**The volume per atom of WO3 (P6/mmm) as the pressure is varied**

We sought the pressure at which the volume per atom of WO3 (P6/mmm) reaches 15.3 Å³, within 0.1 Å³. The volume per atom was calculated with PBE in VASP 6.6.1. Only 0, 5, 10 and 20 GPa are available as settings for the runs.

The run at 5 GPa gives 15.0 Å³. The current result is too low. Because pressure lowers the volume per atom, the search moved to 0 GPa, which gave 15.4 Å³.

This lies within the tolerance, which ends the search after two runs. Interpolated between runs, 15.3 Å³ is reached at about 1.25 GPa.